To find the strain along [0001] under uniaxial stress at which the transverse strain of Mn6GaSn (P-6m2) comes to 0.151 %, give or take 0.030 %, I did a series of PBEsol runs in the unnamed plane-wave code. The only settings available for runs are -1.6, -0.8, +0.8 and +1.6 %.

The first run, at +0.8 %, gives -0.144 %.

The result so far is too low. Since a crystal that is stretched in one direction usually shrinks across it, I moved to -0.8 %, which gives 0.160 %.

That is close enough to 0.151 %, so I ended the search here.